The question addressed was which of 9 crystals of space group P2_1 that contain germanium attains a density of states near the Fermi level of 0.32 states/eV per atom, within 0.02 states/eV per atom. The density of states near the Fermi level was calculated successively for single candidates, using PBE with VASP 6.6.1.

The table below gives the previously known mean atomic mass of each candidate.

<table>
<tr><th>candidate</th><th>mean atomic mass (u)</th></tr>
<tr><td>Pt2SiGe</td><td>122.7</td></tr>
<tr><td>Pd2SiGe</td><td>78.4</td></tr>
<tr><td>CoNiSiGe</td><td>54.6</td></tr>
<tr><td>Ni2SiGe</td><td>54.5</td></tr>
<tr><td>MnFeGe2</td><td>64.0</td></tr>
<tr><td>CoPdGe2</td><td>77.7</td></tr>
<tr><td>PdPtSiGe</td><td>100.6</td></tr>
<tr><td>Fe2SiGe</td><td>53.1</td></tr>
<tr><td>MnMoGe2</td><td>74.0</td></tr>
</table>

Since, for crystals of space group P2_1 that contain germanium, a higher mean atomic mass has mostly been accompanied by a lower density of states near the Fermi level in earlier results, candidates are chosen with this in view.

The search was started with Fe2SiGe. Its density of states near the Fermi level was found to be 0.85 states/eV per atom. Since the last result was too high, a candidate with a higher mean atomic mass was taken. For Pt2SiGe (122.7 u), 0.23 states/eV per atom was obtained. A result below the target was obtained, so Pd2SiGe was selected, having a lower mean atomic mass of 78.4 u. The calculation gave 0.31 states/eV per atom. The target of 0.32 states/eV per atom is thus met within the tolerance, and the search is concluded after three runs.